Using PBEsol in VASP, I calculated the Debye temperature for one candidate at a time, to find which of 9 crystals of space group P2_1/m reaches 383.91 K within 6.00 K. Earlier calculations provide the mean nearest-neighbour distance for all of the candidates, which I list here.

```
candidate	mean nearest-neighbour distance (Å)
Li2H4BrClO2	1.44
Si2PbN4	1.78
Si2SnN4	1.77
Ba2BrClF2	2.83
HfTiS4	2.47
NbMo	2.73
SrTeO3	2.03
HfTiSe4	2.61
TiSnO3	1.90
```

Earlier results for crystals of space group P2_1/m show that those with a larger mean nearest-neighbour distance mostly have a lower Debye temperature. I used this to guide the choice of candidates. I began with HfTiSe4, whose Debye temperature came out as 253.62 K. As the value was too low, I moved to SrTeO3, whose mean nearest-neighbour distance of 2.03 Å is smaller. It gave 268.86 K. That is too low, so I took a crystal with a smaller mean nearest-neighbour distance next: Li2H4BrClO2, with a mean nearest-neighbour distance of 1.44 Å. It gave 381.00 K. That result identifies the crystal I was looking for, and no further candidates were examined.